# Crystals of two elements: selection by Drude plasma energy

Among 10 crystals of two elements, one is sought whose Drude plasma energy lies within 0.1 eV of 4.6 eV. The Drude plasma energy is obtained candidate by candidate from r2SCAN calculations in VASP. Before these calculations, the structures were relaxed with PBEsol.

The following table gives, for each candidate, the Fermi velocity as found in earlier calculations.

| candidate | structure | mean Fermi velocity (×10⁵ m/s) |
|---|---|---|
| YZn | CsCl type | 3.8 |
| ZnAu | CsCl type | 15.9 |
| TaAl2 | I4/mmm | 5.3 |
| ZrS | P4/nmm | 5.9 |
| AlRh | CsCl type | 6.1 |
| YS | rock salt | 9.4 |
| TaW | CsCl type | 7.1 |
| Ca2N | R-3m | 5.1 |
| TiS | P4/nmm | 3.9 |
| TiAl2 | I4/mmm | 5.0 |

For crystals of two elements, earlier calculations indicate that the Drude plasma energy is mostly higher where the Fermi velocity is higher. The selection of candidates follows this trend.

The first calculation, for ZnAu, yields 9.7 eV.

The value lies above the target, so AlRh, whose Fermi velocity of 6.1 ×10⁵ m/s is lower, is calculated next, giving 5.0 eV.

From the last two results, a linear estimate suggests a Fermi velocity of about 5.3 ×10⁵ m/s. The remaining candidate nearest to this is TaAl2 (5.3 ×10⁵ m/s), giving 6.3 eV.

The value for TaAl2 departs from the target rather than approaching it, so the Fermi velocity is only a partial guide. With the result above the target, YZn follows, having a Fermi velocity of 3.8 ×10⁵ m/s, which is lower. Its result is 4.6 eV.

That result is within the tolerance, and this crystal is therefore the one sought.